Determination of the share of Ni replaced by Pt that sets the lattice parameter a of CoNiB (Fmmm)

Target: a lattice parameter a of 4.3421 Å for CoNiB (Fmmm), within 0.0200 Å. Parameter: share of Ni replaced by Pt. Method: PET-OMat-S in UPET 0.3.1. Only the settings 0, 25, 50 and 75 % can be run.

At 50 %, the calculated value is 4.4591 Å. Too high. With a single point the direction is undetermined, so 0 % is tried next and gives 4.2191 Å.

A linear estimate from the last two points puts the target near 26 %. The run at 25 %, the closest available setting, gives 4.3487 Å. This is within the tolerance, and the search ends.

A complete list of the runs, in order of execution, follows.

| share replaced (%) | a (Å) |
|---|---|
| 50 | 4.4591 |
| 0 | 4.2191 |
| 25 | 4.3487 |